Using PBE in GPAW, we calculate the formation energy of 15 crystals that contain sulfur one at a time until one reaches -0.654 eV/atom, within 0.050 eV/atom.

What we know beforehand is the mean atomic mass of every candidate, listed here:

| candidate | structure | mean atomic mass (u) |
|---|---|---|
| Mg2ZnS3 | P-3m1 | 35.03 |
| NaLiNbVS6 | R3 | 36.61 |
| MgBeS4 | P2_1/c | 26.93 |
| CuInS2 | P3m1 | 60.62 |
| Pb2SeS | P3m1 | 131.36 |
| Ag2As2Te2SeS3 | Cm | 79.59 |
| Zn3CdS4 | P-43m | 54.60 |
| Sn2SeS3 | Ima2 | 68.76 |
| MgCu2SnS4 | I-4 | 49.79 |
| AgHgAsS3 | Cc | 79.93 |
| Cd6Te5S | Cm | 112.04 |
| BaSiSO2 | P4/mmm | 45.89 |
| NbFeS4 | Cmmm | 46.17 |
| Zr2HfSnS8 | C2/m | 61.34 |
| Sn2SN2 | P6_3/mmc | 59.50 |

To decide which candidate to try, we rely on earlier results for crystals that contain sulfur, in which those with a higher mean atomic mass mostly also have a higher formation energy.

BaSiSO2 is calculated first, and its formation energy is -1.576 eV/atom. As this falls short, the next choice is Cd6Te5S, whose mean atomic mass of 112.04 u is higher, and its result is -0.474 eV/atom. That is too high, so the next candidate should have a lower mean atomic mass: AgHgAsS3, with 79.93 u, which gives -0.144 eV/atom. With AgHgAsS3, the value moved away from the target instead of towards it, which shows that the mean atomic mass is not the only factor. We continue the search. Since the result is above the target, we turn to a crystal with a lower mean atomic mass, namely MgCu2SnS4 (49.79 u). It gives -0.617 eV/atom. This is the crystal we were looking for, so the search ends here after four runs.